## Search for the biaxial strain in the (0001) plane that gives RbYS2 (R-3m) the wanted volume per atom

Calculations with PBEsol (Quantum ESPRESSO) were used to establish which biaxial strain in the (0001) plane brings the volume per atom of RbYS2 (R-3m) to 25.268 Å³, with a tolerance of 0.050 Å³. Runs are restricted to -3, -2, -1 and 0 %.

The search begins at 0 %, where the result is 26.382 Å³.
So far the result is too high, and stretching a crystal usually gives it more volume. The search therefore moves to −2 %, where the value is 25.657 Å³.
From a straight line through the two most recent results, the target should be met at roughly −3.1 %. At −3 %, the nearest available setting, the result is 25.289 Å³.
This lies within the tolerance, so the search ends here.